The question is which share of Ti replaced by Sc brings the lattice parameter a of Ti (hcp) to 2.951 Å, within 0.020 Å. Calculations with PBEsol in VASP answer it. The available settings are 0, 12.5, 50, 87.5 and 100 %. No others can be run.

First setting: 50 %. Result: 3.087 Å. Too high. A probe at 0 % is needed to find the direction. It yields 2.896 Å.

The linear estimate from the last two runs is about 14 %. The closest setting on offer is 12.5 %. The result is 2.944 Å. This is within the tolerance. The search ends.